**Elastic constant C12 of LaP (rock salt) as a function of pressure: locating a target value**

This section determines, by PBEsol calculations in VASP 6.6.1, the pressure that brings the elastic constant C12 of LaP (rock salt) to 34.7 GPa with a tolerance of 0.4 GPa. The available runs are restricted to 0, 2, 4, 6 and 8 GPa.

Run one is made at 2 GPa and gives 28.3 GPa. That is too low, but which way to go is not yet known from one run. A trial at 4 GPa gives 30.3 GPa. The last two points, joined by a straight line, meet the target at around 8.4 GPa. Taking the nearest available setting, 8 GPa, the result is 34.6 GPa. With this the target of 34.7 GPa is met to within tolerance, and no further runs are needed.